## Selecting from crystals of space group F-43m by formation energy

Of 9 crystals of space group F-43m, one was sought with a formation energy of −2.784 eV/atom, within 0.100 eV/atom. The formation energy was calculated candidate by candidate, using PBEsol in CP2K. For each candidate the volume per atom had been calculated before. The table gives these values.

\begin{tabular}{lr}
\hline
candidate & volume per atom (Å³) \\
\hline
MgZnAl4O8 & 9.66 \\
MgAl4CdO8 & 10.23 \\
Ti8Ge7C & 21.73 \\
Li2AgSn & 17.58 \\
InCuAgPd & 15.91 \\
Mg4SiSnO8 & 10.74 \\
BaSrZrTiO6 & 13.35 \\
CuAgPdGe & 14.85 \\
CaY4CdSe8 & 29.33 \\
\hline
\end{tabular}

Previous results for crystals of space group F-43m had shown that the formation energy was mostly higher where the volume per atom was larger. This was used to pick candidates.

The search began with Ti8Ge7C. Result: 0.374 eV/atom. The last result was above the target. Next was MgZnAl4O8, chosen for its smaller volume per atom of 9.66 Å³, and it gave −2.827 eV/atom. The value fell within the tolerance, so the search ended with this crystal.